Among 12 crystals of space group P-6, one with a mean nearest-neighbour distance of 2.1342 Å, within 0.0300 Å, is wanted. The calculations are done with PET-OMat-S in UPET, candidate by candidate.

Here are the candidates with their mean atomic mass, which is known in advance.

| candidate | mean atomic mass (u) |
|---|---|
| TaMoN2 | 76.23 |
| V3In3N8 | 43.52 |
| TaWN2 | 98.20 |
| GaNi6SnP | 63.51 |
| Ba2CuTe3 | 120.17 |
| ZrWN2 | 75.77 |
| Ta2Nb2CrWN6 | 72.30 |
| CaCdGeSe3 | 77.01 |
| AlPd6BBi | 98.37 |
| CaZnGeSe3 | 69.17 |
| TaCrC2 | 64.24 |
| CaHgGeSe3 | 91.70 |

Earlier results for crystals of space group P-6 show that those with a higher mean atomic mass mostly have a larger mean nearest-neighbour distance. We use this to guide the choice of the next candidate.

First, we calculate TaCrC2. The result is 2.0096 Å. Since the result is below the target, we look for a higher mean atomic mass. Ta2Nb2CrWN6, at 72.30 u, gives 2.0645 Å. Drawing a straight line through the previous two points, the target should be near a mean atomic mass of 82.53 u. The nearest remaining candidate is CaCdGeSe3, at 77.01 u, which gives 2.7303 Å. From a linear estimate, a mean atomic mass of about 72.79 u should hit the target. Of the remaining crystals, ZrWN2 is closest at 75.77 u, and its result is 2.1136 Å. That is close enough to 2.1342 Å, and the search among the crystals is complete.